Our task is to find the biaxial strain in the (0001) plane for which the minimum direct gap of YScAlN3 (P3m1) comes to 2.140 eV, allowing a deviation of 0.020 eV. The calculations are done with G0W0@PBE in ABINIT 10.8.3. The structures themselves come from an earlier relaxation with PBEsol, not from the method used for the properties. Runs were not possible at arbitrary settings. We could use -3, -2, -1 and 0 % and no others.

At -3 %, the starting point, the calculation yields 2.104 eV.

We started at the edge of the range of settings. That result was too low, which left only the settings on one side as candidates. Of these, -1 % came next, with a result of 2.244 eV.

Since the target falls between what we got at -3 % and at -1 %, the next run is at -2 %, in between. The result is 2.180 eV.

Neither -3 % nor -2 % gives a result within the tolerance, although the target of 2.140 eV lies between them and they are neighbours among the available settings. We therefore take -3 % as the closest, with 2.104 eV. If the result changed linearly between the two, the target would be reached at about -2.5 %.